Among 11 crystals of four elements, a crystal with an elastic constant C13 of 22.06 GPa, within 4.00 GPa, is sought. Candidates are calculated one after another with r2SCAN+rVV10, using the unnamed code. The following table gives, for each candidate, the mean nearest-neighbour distance taken from earlier calculations.

```
candidate           mean nearest-neighbour distance (Å)
AlGaSbAs (R3m)                                   2.5029
Mo4Te3Se4S (P3m1)                                2.5622
ZrTiSn2O6 (R3m)                                  1.9970
YScAl2O6 (R3)                                    1.9650
ZnHgSeS (P3m1)                                   2.4096
Bi5AsTe3Se3 (P3m1)                               2.9786
Ga3InTeSe3 (P3m1)                                2.5267
Ga3InSe3S (P3m1)                                 2.4691
YGaInN3 (P3m1)                                   2.2691
Bi5SbTe3Se3 (P3m1)                               3.0093
WMoSe2S2 (P-6m2)                                 2.4670
```

Earlier results show a trend for crystals of four elements: those with a larger mean nearest-neighbour distance mostly have a lower elastic constant C13. Candidates are chosen with this in mind.

The first candidate is YGaInN3, with a calculated elastic constant C13 of 99.39 GPa.

The result lies above the target. Moving to a larger mean nearest-neighbour distance, the next candidate is Bi5SbTe3Se3 (3.0093 Å), which gives 23.20 GPa.

The crystal thus meets the target of 22.06 GPa, and the search concludes.